Which of 9 crystals of space group R3m has an effective electron mass of 0.7 mₑ, within 0.1 mₑ? To answer this, the effective electron mass is calculated with PBE+D3(BJ) in VASP for one candidate after another.

The following table gives the band gap of the candidates, based on earlier calculations.

| candidate | band gap (eV) |
|---|---|
| TaSbC2 | 0.7 |
| AlGaSbAs | 0.4 |
| CdI2 | 2.2 |
| BiSb3Te3S3 | 0.3 |
| AgAuCl2O8 | 1.3 |
| SnPbP2 | 0.5 |
| NaBiAsBr | 0.8 |
| LiBiNF | 1.4 |
| Bi2Sb2Te2Se3S | 0.5 |

Since earlier results for crystals of space group R3m mostly pair a larger band gap with a larger effective electron mass, the band gap of each candidate serves as a guide to its effective electron mass.

1. A first calculation for BiSb3Te3S3 gives an effective electron mass of 0.2 mₑ.
2. The result is below the target. We therefore move to a crystal with a larger band gap, namely LiBiNF (1.4 eV), which gives 0.7 mₑ.

The result lies within the tolerance, which makes this the crystal the search set out to find.